**Selection of a crystal by band gap from crystals that contain sulfur**

The target was a band gap of 0.766 eV, within 0.090 eV, among 10 crystals that contain sulfur. Calculations used PBEsol+D3(BJ) in GPAW 26.7.0, one candidate at a time. The crystal structures had been relaxed with PBEsol before these calculations.

Each candidate's mean atomic mass was available in advance and is tabulated here.

| candidate | mean atomic mass (u) |
|---|---|
| MgZnS2 (R3m) | 38.5 |
| ZnS (zinc blende) | 48.7 |
| Cu2HgSnS4 (I-42m) | 71.8 |
| HgPbSeS (R3m) | 129.7 |
| Mg10TeSe8S (Cm) | 51.7 |
| ZnGa2S4 (I-4) | 47.6 |
| Zn4SeS3 (P-43m) | 54.6 |
| HgTe4S (Pmmn) | 123.8 |
| SbAsTe2S (R3m) | 96.8 |
| Cd3SeS2 (I-4m2) | 80.1 |

Among crystals that contain sulfur, a higher mean atomic mass had mostly gone with a smaller band gap in earlier results. The search used this as a guide, within crystals that contain sulfur only. The search began with MgZnS2, which gave 2.342 eV. Too high. A higher mean atomic mass was sought, and Cd3SeS2, at 80.1 u, gave 0.755 eV. This crystal met the target, so the search stopped here.